# Searching crystals of space group I-4m2 for a wanted band gap

Here we search among crystals. There are 12 crystals of space group I-4m2 to choose from. We want a band gap of 1.083 eV (within 0.100 eV). Each calculation uses Elk with PBE and covers one candidate. The structures used here were not relaxed with the same method. They had been relaxed with PBEsol first. The table below lists the mean atomic mass of each candidate. These values are already known.

| candidate | mean atomic mass (u) |
|---|---|
| YTaO4 | 55.6 |
| AlIn2Sb2N | 85.7 |
| AlIn2P3 | 58.3 |
| NaLiLu2O4 | 55.5 |
| CaMnFeP2 | 42.6 |
| Zn3Te2Se | 88.4 |
| In3SbAs2 | 102.7 |
| In2CuPS2 | 64.7 |
| Al3As2P | 43.6 |
| Ga3As2P | 65.0 |
| SrNiAgAs2 | 80.8 |
| Ca4SbBr2N | 57.0 |

For crystals of space group I-4m2, past results show a trend. When the mean atomic mass is higher, the band gap is mostly smaller. We let this guide the search. We begin with NaLiLu2O4. Its calculated band gap is 4.084 eV. Too high, so the next pick has a higher mean atomic mass. That is In3SbAs2, at 102.7 u, and it comes out at 0.000 eV. Draw a straight line through the last two results. It puts the target at a mean atomic mass of about 90.2 u. Of the candidates left, Zn3Te2Se comes nearest, at 88.4 u. It gives 1.122 eV. This crystal meets the target, 1.083 eV, and we stop after three runs.